The search covers 11 crystals of space group P4/nmm. Density of states near the Fermi level is calculated successively with WC in SIESTA 5.4.2 until a value within 0.02 states/eV per atom of 0.71 states/eV per atom is found. Structure relaxation was carried out with PBE prior to the calculations reported here.

Each candidate is listed with its known mean atomic mass.

```
candidate  mean atomic mass (u)
BeCuP                        35
NbCrN                        53
BeInP                        52
LaCuPO                       62
CrWN                         83
NiPdGe                       79
SrPd2As2                     90
CrSbN                        63
LaFePO                       60
LaRh2As2                     99
LaNi2As2                     81
```

Among crystals of space group P4/nmm, a higher mean atomic mass has mostly gone with a higher density of states near the Fermi level in earlier results, and the search uses this. Candidate 1: CrWN, result 0.52 states/eV per atom. The result falls short of the target. The next choice, LaRh2As2, has a higher mean atomic mass of 99 u and gives 0.70 states/eV per atom. This is the crystal being searched for, and the search ends.